This entry tracks the search for the pressure that brings the volume per atom of AgW (CsCl type) to 15.93 Å³, within 0.04 Å³, using r2SCAN calculations in VASP. The available runs cover 0, 3, 6, 9 and 12 GPa, and nothing in between or beyond.

We start at 0 GPa, which gives 16.35 Å³.
So far the result is too high. We know that pressure lowers the volume per atom, so the search moves to 3 GPa. That run gives 16.13 Å³.
Drawing a straight line through the last two results puts the target near 5.7 GPa. The nearest setting we can use is 6 GPa, with a result of 15.93 Å³.
This lands within the tolerance around the target of 15.93 Å³, so no further runs are needed.